Search over share of Br replaced by Cl for a wanted formation energy of CaBr2 (Pnnm)

The question was which share of Br replaced by Cl gave CaBr2 (Pnnm) a formation energy of −2.31 eV/atom, within 0.01 eV/atom. It was answered with calculations using PBEsol in VASP 6.6.1. Only the settings 0, 25, 50, 75 and 100 % were available for the runs.

The search began at 0 %, which gave −2.18 eV/atom.

A value that was too high came from the first run, which had used the setting at the end of the range. The search therefore continued with 25 % on the only side left, and this run gave −2.24 eV/atom.

From the last two runs, a linear estimate placed the target near 54 %. The nearest available setting, 50 %, gave −2.31 eV/atom.

The result lay close enough to the target of −2.31 eV/atom, so the search stopped here.